At which thickness of a film with (111) faces does Ag (fcc) attain a work function of 4.301 eV within 0.006 eV? I address this question with PBE in SIESTA. I could only run calculations at 7.2, 9.6, 12 and 14.4 Å, so the answer is restricted to these settings.

At 7.2 Å, the first calculation yields 4.470 eV. My first result, obtained at one limit of the settings, exceeded the target. With only one direction left to explore, I ran 9.6 Å next and obtained 4.349 eV.

I continue in the same direction to 12 Å, as the previous step was too short. It gives 4.301 eV. This is close enough to 4.301 eV to meet the tolerance, and I stopped there.